### Searching crystals of space group P6mm for a crystal with a target lattice parameter c

This search looks through 8 crystals of space group P6mm for a lattice parameter c of 7.619 Å, within 0.006 Å. I ran PBEsol calculations in VASP for one candidate after another. The candidates and their known mean atomic mass are as follows.

| candidate | mean atomic mass (u) |
|---|---|
| NbCo6Si3Ge3 | 57.6 |
| TiCo6SiGe5 | 61.0 |
| VCo6Si3Ge3 | 54.4 |
| HfCo6SiGe5 | 71.0 |
| Ni2HgSn | 109.2 |
| ZrCo6SiGe5 | 64.3 |
| BaW6O18 | 61.1 |
| TiCo6Si3Ge3 | 54.1 |

To choose among the candidates, I rely on earlier results for crystals of space group P6mm, which show that those with a higher mean atomic mass mostly have a larger lattice parameter c.

I began with HfCo6SiGe5, whose lattice parameter c I calculated as 7.672 Å.

The result is above the target. Next came ZrCo6SiGe5, with a lower mean atomic mass of 64.3 u, which gave 7.674 Å.

Against the rule of thumb, ZrCo6SiGe5 moved away from the target. Since the mean atomic mass does not decide everything, I carried on. To bring the value down, I picked BaW6O18, with a lower mean atomic mass (61.1 u), and got 7.622 Å.

This is the crystal the search was meant to find, and no further candidates need checking.